### Lattice parameter c of AlCuIr (C2/m) as a function of pressure

The aim was to find the pressure at which the lattice parameter c of AlCuIr (C2/m) reached 5.0297 Å, within 0.0030 Å. This was answered with PBE calculations in VASP. The set of settings was fixed in advance at 0, 2, 4 and 8 GPa, so runs could be made at these values only.

The run at 0 GPa came first and gave 5.0614 Å.

So far the value had been too high. It is known that pressure usually shortens the lattice parameters. On that basis 4 GPa was chosen next, and it gave 5.0311 Å. This was within the tolerance, and the search ended after two runs.